### How the biaxial strain in the (001) plane sets the minimum direct gap of Ga2AsP (P-4m2)

The aim here is to find the biaxial strain in the (001) plane at which Ga2AsP (P-4m2) has a minimum direct gap of 1.31 eV, give or take 0.01 eV, using calculations with LDA in SIESTA. The choice is limited, as the calculations can be carried out only at -3, -2, -1 and 0 %.

A first calculation at 0 % comes out at 1.16 eV. The search began at an extreme setting, and the result came out too low. That leaves settings on one side only. Trying −2 % next gives 1.27 eV.

Drawing a straight line through the two most recent results puts the target near −2.7 %. We run at −3 %, the closest setting on offer, and get 1.31 eV. The result is within the tolerance, so the search finishes after three runs.